To find which of 10 crystals that contain aluminium has a band gap of 2.68 eV, within 0.10 eV, we run PBE0 calculations in PySCF 2.15.1 on one candidate at a time. The structures used here come from an earlier relaxation with PBE, a different method. Here are the candidates with their known mean atomic mass:

```
candidate	structure	mean atomic mass (u)
InAlN2	P-4m2	42.45
GaAlP2	P3m1	39.66
Al2PN	R3m	24.74
Al4SbAs2P	Amm2	51.31
AlGaCu2O4	P-3m1	35.97
AlN	wurtzite	20.49
YAl2GaN4	Cmmm	33.58
Al3GaSb3P	Amm2	68.37
Al2In2SbAs2P	Pmm2	73.27
GaAlN2	P3m1	31.18
```

Among crystals that contain aluminium, a higher mean atomic mass mostly goes with a smaller band gap, according to earlier results. This helps us choose.

1. First comes Al3GaSb3P: 1.49 eV.
2. Too low. We pick a crystal with a lower mean atomic mass, Al4SbAs2P (51.31 u), and get 2.17 eV.
3. From the last two results, a linear estimate gives a mean atomic mass of about 38.51 u. We take GaAlP2, the nearest remaining crystal at 39.66 u, and get 2.92 eV.
4. The last two results give a linear estimate of about 43.39 u for the mean atomic mass. Of the remaining crystals, InAlN2 (P-4m2), at 42.45 u, is nearest, and it gives 2.81 eV.

Here the search finds nothing. Going by the results and by the rule that guided the search, the mean atomic mass of the wanted crystal should lie between 42.45 u and 51.31 u. No untried candidate has a mean atomic mass in that range. Of all results, the one for InAlN2 (P-4m2) came closest, at 2.81 eV.